For LuAuSn (half-Heusler), the question is which strain along [001] under uniaxial stress brings the volume per atom to 24.45 Å³, within 0.01 Å³. This is answered by calculations with PBE in Quantum ESPRESSO 7.5. Runs are limited to -1.6, -0.8, 0, +0.8 and +1.6 %, and no intermediate settings are available.

We begin at 0 %, which gives 24.38 Å³.
So far the value is too low. It is known that stretching a crystal usually gives it more volume. The search therefore moves to +1.6 %, which gives 24.52 Å³.
From the last two runs, a linear estimate puts the target at roughly +0.80 %. The run at +0.8 %, the nearest available setting, gives 24.45 Å³.
The result is within the tolerance of the target value, so no further runs are needed.